We want the minimum direct gap of InP (wurtzite) to be 0.678 eV, within 0.006 eV, and vary the biaxial strain in the (11-20) plane to get there. The calculations use PBEsol in Quantum ESPRESSO. Only the following settings can be run: -3, -2, -1 and 0 %.

Run 1 is at 0 %. It gives 0.628 eV.

First run: extreme setting, value too low. Only the settings on one side remain, so -1 % comes next. Result: 0.674 eV. This is within the tolerance, so the search stops here.